## Matching a required mean nearest-neighbour distance within crystals of the CdI2 type

Which of 14 crystals of the CdI2 type has a mean nearest-neighbour distance of 2.5267 Å, within 0.0100 Å? The mean nearest-neighbour distance is calculated with rVV10 in the unnamed plane-wave code, one candidate at a time.

The following table gives the known mean atomic mass of each candidate.

```
candidate  mean atomic mass (u)
GeSe2                     76.86
TiCl2                     39.59
PdSe2                     88.12
RhTe2                    119.37
GeCl2                     47.84
TaS2                      81.69
Al2Ru                     51.68
TaSe2                    112.96
NiSe2                     72.21
TaO2                      70.98
PbBr2                    122.34
PtSe2                    117.67
MgCl2                     31.74
Al2Ni                     37.55
```

Within crystals of the CdI2 type, earlier results show mean atomic mass and mean nearest-neighbour distance mostly rising together, a higher mean atomic mass with a larger mean nearest-neighbour distance. This guides the search.

The first candidate is GeSe2, with a mean nearest-neighbour distance of 2.6359 Å. Too high. Next is a crystal with a lower mean atomic mass: Al2Ru, at 51.68 u. It gives 2.5782 Å. The value lies above the target, so GeCl2 is chosen for its lower mean atomic mass, 47.84 u. It yields 2.7210 Å. GeCl2 gives a result further from the target, contrary to the rule of thumb. So more than mean atomic mass matters. We are too high, which points to a crystal with a lower mean atomic mass. With 31.74 u, MgCl2 fits, and it gives 2.5216 Å. This meets the target within the tolerance, so the search ends here with this crystal.